At which strain along [001] under uniaxial stress does the volume per atom of TiMnZnO4 (Imma) reach 11.345 Å³, within 0.005 Å³? Calculations with PBE in Quantum ESPRESSO 7.5 answer this. The calculations are limited to -1.5, -0.75, 0, +0.75 and +1.5 %.

The run at 0 % comes first and gives 11.375 Å³.

The current value is too high. Stretching a crystal usually gives it more volume, so −0.75 % is the next choice, and it gives 11.346 Å³.

The target, 11.345 Å³, is met within tolerance, and the search ends.